Consider 11 crystals that contain magnesium. Using rMS-RPBEl in VASP 6.6.1, we calculate the volume per atom candidate by candidate until one reaches 23.9 Å³ within 0.5 Å³.

For each candidate we already know the mean atomic mass, as shown in the following table.

```
candidate,mean atomic mass (u)
MgBi2O6 (C2/m),60
Mg2TiGeSe6 (R3),64
MgP2O6 (C2/m),20
Mg2HfGeSe6 (R3),77
MgGeO3 (Cmcm),29
Mg2Ge (antifluorite),40
MgHgS2 (P3m1),72
MgSiSe3 (R-3),58
MgSb2O6 (C2/m),40
Mg2GeSnSe6 (R3),71
MgZnS2 (P3m1),38
```

To guide the choice, we use what earlier results for crystals that contain magnesium show, namely that a higher mean atomic mass usually comes with a larger volume per atom.

For MgSiSe3, our first candidate, the result is 21.6 Å³. That falls short, so we pick a candidate with a higher mean atomic mass, namely Mg2GeSnSe6 (71 u), which yields 24.2 Å³. With this result the search ends, since the crystal matches the target of 23.9 Å³.